The task is to find which of 12 crystals that contain gallium has a band gap of 3.3 eV, within 0.1 eV. We calculate the band gap one candidate at a time with PBE in VASP. A prior PBEsol relaxation fixes the structures used here.

Each candidate's mean atomic mass is already known and appears below.

\begin{tabular}{lrr}
\hline
candidate & structure & mean atomic mass (u) \\
\hline
Sc2Zn2GaInO8 & Cm & 38 \\
GaInSe3 & R32 & 84 \\
AlGaO3 & Cm & 29 \\
Ga2O3 & C2/m & 37 \\
AlGa3F12 & Im-3m & 29 \\
GaInAsN & P3m1 & 68 \\
Sr2Al2GaGe & Pmm2 & 62 \\
GaAlSb2 & P3m1 & 85 \\
Sc3Ga2N5 & Immm & 34 \\
TiGa3O6 & R3 & 35 \\
Ga3AlAs4 & Cm & 67 \\
Ga3In2P5 & R3m & 59 \\
\hline
\end{tabular}

For crystals that contain gallium, earlier results link a higher mean atomic mass to a smaller band gap in most cases, and the search follows this trend. The first calculation, for TiGa3O6, returns a band gap of 0.0 eV. Below target. Next comes AlGaO3, with a lower mean atomic mass (29 u), and the result is 3.2 eV. This crystal satisfies the target of 3.3 eV within the tolerance, and the search closes after two runs.